The aim is to find the pressure at which BaNaTiBiO6 (F-43m) has a volume per atom of 12.575 Å³, within 0.080 Å³. The runs use r2SCAN in the unnamed plane-wave code. The possible settings are 0, 3, 6 and 12 GPa. Values between them were not calculated.

A first calculation at 6 GPa yields 12.798 Å³.

The last result was too high. In general, pressure lowers the volume per atom. This led to 12 GPa as the next setting, with a result of 12.410 Å³. No available setting met the tolerance. The target of 12.575 Å³ lies between the results for 6 GPa and 12 GPa, but neither is close enough. The closer result came from 12 GPa, with 12.410 Å³. A straight line between the two results reaches 12.575 Å³ at about 9.4 GPa.